Candidates: 14 crystals that contain aluminium. Target formation energy: -0.86 eV/atom, within 0.08 eV/atom. Method: vdW-DF-C09 in SIESTA, one candidate at a time. The table lists the mean nearest-neighbour distance for each candidate. The values come from earlier calculations.

| candidate | structure | mean nearest-neighbour distance (Å) |
|---|---|---|
| Sc3TiAl2O9 | P4/mmm | 1.96 |
| Al4NiOs3 | Im-3m | 2.58 |
| AlGaIn3N5 | Cm | 2.00 |
| Al3B3Sb2N4 | Cm | 1.76 |
| La2Al4Ni3Ag3 | Amm2 | 2.63 |
| Hf5Al2C3 | R-3m | 2.40 |
| AlGaSe5 | I-4 | 2.49 |
| TiAl2Bi3O9 | P4/mmm | 2.05 |
| Al8CoNiRh2Ru4 | Cmmm | 2.54 |
| AlIn3As2P2 | Cm | 2.50 |
| YAl3P4 | Cm | 2.42 |
| Zr5AlSiC3 | R3m | 2.42 |
| BaZrAl4Si4 | P2/m | 2.58 |
| LaAl2Ge2 | P-3m1 | 2.68 |

Among crystals that contain aluminium, a larger mean nearest-neighbour distance mostly goes with a higher formation energy. Earlier results show this. The choice of candidate follows it. The first candidate is Al8CoNiRh2Ru4. Its formation energy comes out at -0.74 eV/atom. That is too high. The next candidate has a smaller mean nearest-neighbour distance: AlIn3As2P2, at 2.50 Å. It gives -0.26 eV/atom. The rule of thumb fails for AlIn3As2P2. The result moved away from the target. The mean nearest-neighbour distance is only a partial guide. With the value too high, Hf5Al2C3 is tried next for its smaller mean nearest-neighbour distance of 2.40 Å. Result: -0.85 eV/atom. This crystal fits the requirement. No further candidates are needed.